We want to find, among 10 crystals of space group I-43d, one with a density of 8.5 g/cm³, give or take 0.2 g/cm³. Candidates are calculated one after another with PET-OMAD-S in UPET.

Below, each candidate is listed with its known mean atomic mass.

```
candidate  mean atomic mass (u)
Si3P4                      29.7
La4Sb3                    131.6
Hf3N4                      84.5
Sr4Bi3                    139.6
Ga                         69.7
Si3N4                      20.0
La4Bi3                    168.9
Sn3N4                      58.9
Zr3Ni3Sb4                  93.7
Ba4Bi3                    168.0
```

The choice is guided by earlier results for crystals of space group I-43d, in which candidates with a higher mean atomic mass mostly have a higher density.

For Sr4Bi3, the first candidate, the calculated density is 6.4 g/cm³. Too low, then, so we look for a higher mean atomic mass and pick La4Bi3 (168.9 u). The result is 8.5 g/cm³. This is the crystal we were looking for, so the search ends here.